Among 10 crystals with the rock-salt structure, we seek one with a longitudinal speed of sound of 3.725 km/s within 0.200 km/s. The calculations use AM05 as implemented in VASP, one candidate at a time. We list the candidates together with their known mean atomic masses.

```
candidate  mean atomic mass (u)
ZrC                          52
AlN                          20
SnSe                         99
MgS                          28
TiC                          30
ZrN                          53
TiN                          31
HfC                          95
SrS                          60
SnTe                        123
```

In earlier results for crystals with the rock-salt structure, a higher mean atomic mass usually accompanies a lower longitudinal speed of sound. Candidates are chosen with this in mind. The first candidate is ZrN. Its longitudinal speed of sound comes out as 8.103 km/s. The value lies above the target, so we move to a higher mean atomic mass. SnSe has 99 u and gives 3.958 km/s. The result is too high. We therefore pick a crystal with a higher mean atomic mass: SnTe, at 123 u. It gives 3.609 km/s. It matches 3.725 km/s within the tolerance. The search ends after three runs.